Calculations with PBE in CP2K 2026.2 search 14 crystals of space group R-3m that contain sulfur for a band gap of 1.859 eV, within 0.100 eV, one candidate at a time.

Previous calculations fix the formation energy of every candidate. The table below gathers these results.

| candidate | formation energy (eV/atom) |
|---|---|
| Mg6CdS7 | -1.29 |
| KAsS2 | -0.57 |
| HgPbS2 | -0.24 |
| K2Al2SO3 | -2.19 |
| Cs2Al2SO3 | -2.20 |
| ZnSn3S4 | -0.40 |
| Ge2SeS | -0.24 |
| MgCdS2 | -0.96 |
| NaSbS2 | -0.65 |
| Mg6HgS7 | -1.19 |
| HfVS4 | -0.91 |
| Mg6CuS7 | -1.19 |
| LuTaS2 | -1.03 |
| Rb2Al2SO3 | -2.20 |

The choice follows a trend from earlier results for crystals of space group R-3m that contain sulfur: those with a higher formation energy mostly have a smaller band gap. A calculation for MgCdS2, the first candidate, yields 1.330 eV. The result falls short of the target. We turn to a crystal with a lower formation energy, Mg6CdS7 with -1.29 eV/atom, and obtain 1.879 eV. This matches the target of 1.859 eV, and the search stops after two runs.